Which of these 9 boron-doped crystals that contain oxygen has a gap between filled and empty levels of 2.70 eV, within 0.06 eV? The gap between filled and empty levels is calculated with HSE06 in the unnamed plane-wave code, one candidate at a time.

Here is the change in volume per atom for each candidate, taken from earlier calculations.

| candidate | crystal structure | defect | change in volume (%) |
|---|---|---|---|
| ZnGa2O4 | spinel | B-doped, cell of 56 atoms | −1.264 |
| AlWO4 | C2/m | B-doped, cell of 36 atoms | 2.411 |
| CaGe2O5 | Pbam | B-doped, cell of 32 atoms | 1.134 |
| In2Si2O7 | C2/m | B-doped, cell of 44 atoms | −1.355 |
| Sc2Ge2O7 | C2/m | B-doped, cell of 33 atoms | −3.062 |
| MgSiO3 | C2/c | B-doped, cell of 40 atoms | −2.185 |
| In2Ge2O7 | C2/m | B-doped, cell of 33 atoms | −3.171 |
| Y2Si2O7 | P2_1/m | B-doped, cell of 44 atoms | −1.101 |
| ZrSiO4 | I4_1/amd | B-doped, cell of 48 atoms | −1.196 |

The choice is guided by earlier results for boron-doped crystals that contain oxygen, where the gap between filled and empty levels is mostly smaller when the change in volume per atom is larger. A first calculation for B-doped ZrSiO4 gives a gap between filled and empty levels of 1.13 eV. Since that is too low, we pick B-doped Sc2Ge2O7, whose change in volume per atom is smaller at −3.062 %. Its result is 2.68 eV. So this is the crystal we were looking for.